For SiO2 (rutile), we look for the isotropic strain at which the width of the top valence band equals 2.52 eV within a tolerance of 0.01 eV. The answer is found by running r2SCAN calculations in the unnamed code at several settings. Runs can be carried out at -0.91, -0.62, 0, +0.92 and +1.9 % and at no other settings.

The first run, at +0.92 %, gives 2.61 eV. This is too high, and a single run does not show which way to move, so a second run is made at +1.9 %, which gives 2.52 eV. The result falls within the tolerance around the target 2.52 eV, which ended the search after two runs.